At which biaxial strain in the (0001) plane does the band gap of WS2 (R3m) reach 1.47 eV, within 0.02 eV? To answer this, calculations with HLE16 in VASP are run at several settings. Before these calculations, the crystal structures had been relaxed with a different method, namely rev-vdW-DF2. Runs can be made at -2.4, -1.2, 0, +1.2 and +2.4 %, but not at values in between or beyond these.

A first calculation at 0 % returns 1.34 eV. So far the value is below the target. To learn which way to go, we make a second run at -2.4 %, and it returns 1.53 eV.

A straight line through the last two runs reaches the target at about -1.6 %. The nearest available setting is -1.2 %, and there the result is 1.47 eV. This lies within the tolerance of the target, so the search ends here.